**A search of crystals that contain gallium by estimated Vickers hardness**

This section searches 12 crystals that contain gallium for one with an estimated Vickers hardness of 4.16 GPa. A deviation of 0.30 GPa is allowed. Each candidate is calculated separately with PET-OMat-S in UPET.

For each candidate, the bulk modulus is already known from earlier work. The table shows these values.

| candidate | bulk modulus (GPa) |
|---|---|
| GaIn2Sb3 (Imm2) | 38 |
| GaAlAs2 (P-4m2) | 63 |
| Ga4Sb2AsP (P-42m) | 53 |
| Al2GaAsN2 (Imm2) | 123 |
| Ga3InN4 (P3m1) | 147 |
| Al2Ga5InSb2P6 (Fmm2) | 64 |
| GaBP2 (R3m) | 104 |
| GaIn3As4 (P-43m) | 51 |
| GaIn4Sb3P2 (R3m) | 43 |
| GaIn2As2P (P3m1) | 54 |
| Ga2In2Sb3As (Pmm2) | 42 |
| AlGa2B2P5 (R3m) | 99 |

The choice of candidate follows earlier results. For crystals that contain gallium, the bulk modulus and the estimated Vickers hardness mostly rise together.

I started with Ga2In2Sb3As. The calculation gives 3.41 GPa. The result falls short of the target. The next crystal needs a higher bulk modulus. Ga4Sb2AsP fits this with 53 GPa. Its result is 5.17 GPa. The value lies above the target. A crystal with a lower bulk modulus is therefore next. This is GaIn4Sb3P2, at 43 GPa. The result is 3.32 GPa. A linear estimate from the last two results gives a bulk modulus of about 48 GPa. The closest remaining candidate is GaIn3As4, at 51 GPa. Its result is 4.06 GPa. This crystal meets the target. No further candidates need to be checked.